Problem: which of 10 crystals of two elements has a shear modulus of 49.27 GPa, within 3.00 GPa? We calculate the shear modulus one candidate at a time, with optB86b-vdW in VASP. The table lists the mean nearest-neighbour distance of each candidate. These values come from earlier calculations.

```
candidate           mean nearest-neighbour distance (Å)
NbGe (rock salt)                                 2.6282
LiZn (Fd-3m)                                     2.6536
YP (rock salt)                                   2.8201
MgO (wurtzite)                                   1.9799
InN (rock salt)                                  2.3396
ZnO (wurtzite)                                   1.9864
GaN (zinc blende)                                1.9574
LiGa (Fd-3m)                                     2.6898
CuPd (CsCl type)                                 2.5875
ScIn3 (Cu3Au type)                               3.1764
```

Among crystals of two elements, a larger mean nearest-neighbour distance mostly goes with a lower shear modulus. This is known from earlier results. It helps us choose the next candidate.

First we take ScIn3. Its shear modulus is 24.22 GPa. Too low. Next comes LiGa, with a smaller mean nearest-neighbour distance of 2.6898 Å. It yields 27.66 GPa. We are below the target. We therefore move to a smaller mean nearest-neighbour distance. The candidate CuPd has 2.5875 Å and gives 49.87 GPa. This is within the tolerance. So this crystal is the one we were looking for.